### Which of the crystals that contain tantalum has the wanted density

We look for a crystal with a density of 9.27 g/cm³, allowing 0.20 g/cm³, among 10 crystals that contain tantalum. One candidate at a time is calculated with r2SCAN in VASP.

For all candidates the mean atomic mass is known beforehand. The table below gives it.

```
candidate            mean atomic mass (u)
TaNbW2Si6Ge2 (Pc)                   79.61
YTaGe2 (Pmc2_1)                    103.78
TiTaNbN3 (C2/c)                     60.62
TiTa (CsCl type)                   114.41
Ta4AlC3 (P6_3/mmc)                  98.35
Ta2PbBi2O9 (I4/mmm)                 80.79
Y3Sc3Ta2O14 (C2)                    44.89
TaW2N3 (Cm)                         98.44
TaWSi2Ge2 (F222)                    94.37
TaC (WC type)                       96.48
```

Within crystals that contain tantalum, the density has mostly been higher where the mean atomic mass is higher, according to earlier results. This rule, limited to crystals that contain tantalum, steers the choice of candidates.

The first calculation, for TiTa, gives a density of 10.91 g/cm³.

The value is too high. A lower mean atomic mass should help, so YTaGe2 (103.78 u) is next. Its result is 9.08 g/cm³.

This crystal meets the target of 9.27 g/cm³, and the search stops after two runs.